**Volume per atom of SnO2 (rutile) as a function of biaxial strain in the (001) plane**

For SnO2 (rutile), the biaxial strain in the (001) plane is varied until the volume per atom lies within 0.020 Å³ of 12.496 Å³. The volume per atom at each setting is calculated with TPSS in VASP. Runs are available only at -0.75, 0, +0.75 and +1.5 %.

The first run, at 0 %, gives 12.371 Å³. The current value is too low, and stretching a crystal usually gives it more volume. This points to +1.5 % as the next setting. It gives 12.618 Å³. A linear estimate from the last two runs puts the target near +0.76 %. The closest setting available is +0.75 %, and it yields 12.493 Å³. The value falls inside the tolerance, and the search ends here.